# Candidates among films that contain scandium for a required band gap

A band gap of 0.450 eV, to within 0.090 eV, is sought among 8 films that contain scandium. One candidate at a time is calculated with LDA in the unnamed code.

Earlier calculations have given the mean nearest-neighbour distance for every candidate. These values are collected below.

```
candidate        crystal structure                    film  mean nearest-neighbour distance (Å)
La2YScO6(010)                   Cm                   5.6 Å                                2.128
Sc2SeS2(100)                 I-4m2                   7.5 Å                                2.450
CaScGe2(001)                     –  8 Å, Sc at the surface                                2.704
YSc2In2N5(010)                Imm2                   4.6 Å                                2.212
ScInCdO4(11-20)                R3m                   5.1 Å                                2.019
ScInO3(11-20)                  R-3                  10.7 Å                                2.027
ScN(001)                 rock salt                  20.3 Å                                2.185
Y2ScInN4(11-20)               R-3m                   6.7 Å                                2.135
```

Among films that contain scandium, those with a larger mean nearest-neighbour distance have mostly been found to have a smaller band gap. The choice is guided accordingly.

The first candidate is CaScGe2(001), and its band gap comes out as 0.000 eV. As the value lies below the target, YSc2In2N5(010) is selected, having a smaller mean nearest-neighbour distance of 2.212 Å. It gives 1.098 eV. A straight line through the last two results puts the target at a mean nearest-neighbour distance of about 2.502 Å. Of the remaining candidates, Sc2SeS2(100) comes nearest (2.450 Å) and gives 0.425 eV. This is the crystal that was sought, and the search ends after three runs.